The question is which share of I replaced by Br brings the density of CdHg3I8 (Pmm2) to 5.65 g/cm³, within 0.02 g/cm³. Runs with PBE+D3(BJ) in VASP 6.6.1 are used to find it. Runs could be carried out at 0, 37.5, 62.5, 75 and 100 % and at no other setting.

At 75 %, the result is 5.69 g/cm³. This value is too high. A single run does not show which way to go, so a second run is made at 37.5 %. It gives 5.84 g/cm³. The result moved away from the target. The search therefore turns to 100 %, on the opposite side, which gives 5.64 g/cm³. The result meets the target of 5.65 g/cm³ within the tolerance. No further run is needed, and the search ends after three runs.